### The biaxial strain in the (0001) plane needed for a chosen elastic constant C11 in CaMg2N2 (P-3m1)

The question is at which biaxial strain in the (0001) plane the elastic constant C11 of CaMg2N2 (P-3m1) reaches 231.6 GPa, within 1.0 GPa. We answer it with PBEsol calculations in Quantum ESPRESSO 7.5. The available runs are at -2.4, -1.6, -0.8 and 0 % only.

The first run, at 0 %, gives 221.8 GPa. The first run used a setting at the end of the range. Its result was too low. Only settings on one side remain. The next run uses -0.8 %. It gives 231.6 GPa. The result matches 231.6 GPa within the tolerance, which ends the search after two runs.